Finding the pressure that gives Na (bcc) the density we want

The question here is at which pressure the density of Na (bcc) reaches 1.24 g/cm³, within 0.02 g/cm³. We'll answer it with PBE calculations in the unnamed code. Keep in mind that the choices are -1, 0, 0.3, 0.7, 1.5, 3, 5, 7.5 and 10 GPa. We can't do a run at any other setting.

Our first run is at 0 GPa, and it comes out at 1.03 g/cm³.

We know that pressure raises the density. With the current value too low, the sensible next step is 0.3 GPa, and that gives 1.07 g/cm³.

If you draw a straight line through the last two points, it reaches the target near 1.57 GPa. So we go to 1.5 GPa, the closest available, and get 1.20 g/cm³.

That moved us toward the target but not all the way, so we push on to 5 GPa. It gives 1.45 g/cm³.

Somewhere between 1.5 GPa and 5 GPa is where we want to be. At 3 GPa, which lies in that range, we get 1.32 g/cm³.

So the search ends without a match. The settings 1.5 GPa and 3 GPa sit next to each other and bracket 1.24 g/cm³, yet both miss the tolerance. The best we have is 1.5 GPa with 1.20 g/cm³, and interpolating linearly puts the target at roughly 2.00 GPa.